## Which biaxial strain in the (010) plane gives the wanted minimum direct gap for ScNbO4 (Cmmm)

Target: a minimum direct gap of 2.05 eV for ScNbO4 (Cmmm), within 0.01 eV. I vary the biaxial strain in the (010) plane and calculate with PBEsol, using VASP 6.6.1. The structures were relaxed beforehand with PBE. I have no settings other than -2.4, -1.2, 0, +1.2 and +2.4 % to work with.

I begin with 0 % and get 2.13 eV. Too high. One run does not show which way to go, so I try −1.2 %. It gives 2.16 eV. A straight line through the last two runs reaches the target at about +3.2 %. The nearest setting available is +2.4 %, which gives 2.05 eV. That meets the target of 2.05 eV, and I end the search.